## Screening films with (110) faces for a chosen electron affinity

Among 13 films with (110) faces, one with an electron affinity of 4.89 eV, within 0.20 eV, is sought. Candidates are calculated one at a time with HSE06@PBE in GPAW 26.7.0. The crystal structures come from an earlier relaxation with PBEsol. The table lists the band gap of each candidate from earlier calculations.

```
candidate      crystal structure                     film  band gap (eV)
HfSnS4(110)                    –    8 Å, S at the surface            1.8
RbH(110)               rock salt                   10.5 Å            3.1
CdSe(110)                      –   9 Å, Se at the surface            2.2
Ba3Pb2S5(110)                  –  11 Å, Pb at the surface            1.3
C(110)                   diamond         22.7 Å, H-capped            2.7
SnO2(110)               I4_1/amd                    7.1 Å            3.1
KF(110)                rock salt                   15.0 Å            6.7
SnS2(110)                  I-42d                   10.2 Å            2.6
HfSiO4(110)             I4_1/amd                    9.3 Å            6.3
Na4H3F(110)               P4/mmm                    4.7 Å            4.1
ZnBeO2(110)                I-42d                    6.0 Å            4.5
TlBr(110)              rock salt                   18.6 Å            2.9
Cs2RbI3(110)              I4/mmm                   15.1 Å            4.8
```

Among films with (110) faces, a larger band gap mostly goes with lower values of electron affinity, according to earlier results. The search uses this.

1. The first candidate is C(110), with an electron affinity of 0.83 eV.
2. Too low. Moving to a smaller band gap, the next candidate is HfSnS4(110) (1.8 eV), which yields 4.94 eV.

The search therefore ends here with the crystal sought.